Finding the strain along [001] under uniaxial stress at which AlRu (CsCl type) reaches a target Fermi velocity

The aim here is to find the strain along [001] under uniaxial stress at which the Fermi velocity of AlRu (CsCl type) equals 5.653 ×10⁵ m/s to within 0.007 ×10⁵ m/s. The calculations use r2SCAN as implemented in GPAW 26.7.0. The structures were taken from an earlier relaxation with PBE. Calculations are available only at -2.4, -1.2, 0, +1.2 and +2.4 %.

The search starts at 0 %, where the result is 5.695 ×10⁵ m/s. Since the result is too high and its dependence on the setting is not yet known, a second run follows at +2.4 %. It yields 5.634 ×10⁵ m/s.

From a linear estimate through the last two points, the target lies at about +1.7 %. The next run therefore uses +1.2 % and gives 5.657 ×10⁵ m/s. The result is close enough to 5.653 ×10⁵ m/s to lie within the tolerance, so the search stops here.